## Screening crystals of two elements by band gap

Which of 10 crystals of two elements has a band gap of 2.090 eV, within 0.090 eV? Candidates are calculated one at a time, using PBE+D3 in VASP 6.6.1. Known values of the mean nearest-neighbour distance, from earlier calculations, are as follows:

| candidate | structure | mean nearest-neighbour distance (Å) |
|---|---|---|
| LaS | rock salt | 2.9136 |
| CdS | P6_3mc | 2.5380 |
| InBi | P4/nmm | 3.1206 |
| Na2Se | antifluorite | 2.9176 |
| Mg3P2 | Pn-3m | 2.5755 |
| Bi2Te3 | R-3m | 3.1179 |
| SbO2 | C2/c | 2.0183 |
| AlSb | zinc blende | 2.6829 |
| GeSe2 | Ibam | 2.4025 |
| KC | I4_1/acd | 2.1278 |

Among crystals of two elements, a larger mean nearest-neighbour distance mostly goes with a smaller band gap. Earlier results show this. The choice of candidate follows it. First up: InBi, with a calculated band gap of 0.000 eV. The value lies below the target. A candidate with a smaller mean nearest-neighbour distance is needed. GeSe2, at 2.4025 Å, gives 0.770 eV. The result falls short of the target. So the search moves to a smaller mean nearest-neighbour distance, picking SbO2 (2.0183 Å). The result is 2.142 eV. This is the crystal that was looked for. The search took three runs.